**Bulk modulus as a selection criterion for crystals of space group R-3m**

Calculations with rev-vdW-DF2 in CP2K 2026.2 are carried out on 10 crystals of space group R-3m, one at a time, to find one with a bulk modulus of 76.1 GPa, within 6.0 GPa.

The table below lists the previously calculated formation energy for each of the candidates.

```
candidate	formation energy (eV/atom)
ScInN2	-0.99
YAlN2	-1.49
CsSr4	0.06
Ga2Te2Se	-0.29
Hf3TiTe8	-0.82
Sc2Te2Se	-1.47
Bi2TeS2	-0.35
ScGaN2	-1.15
CaHfAs2	-1.20
Ge2SeS	-0.35
```

Previous calculations on crystals of space group R-3m show a tendency for the bulk modulus to be lower when the formation energy is higher. This tendency informs the choice of the next candidate.

Bi2TeS2 is taken as the first candidate. The calculated bulk modulus is 38.4 GPa. The value lies below the target. The search therefore moves to Hf3TiTe8, whose formation energy of -0.82 eV/atom is lower, and obtains 29.0 GPa. The result for Hf3TiTe8 moved away from the target, contrary to the rule of thumb, which shows that the formation energy is not the only factor. The search continues. Since the result falls short of the target, the next candidate should have a lower formation energy. CaHfAs2, at -1.20 eV/atom, is selected and yields 74.9 GPa. With this result the search is complete after three runs. The crystal matches 76.1 GPa within the tolerance.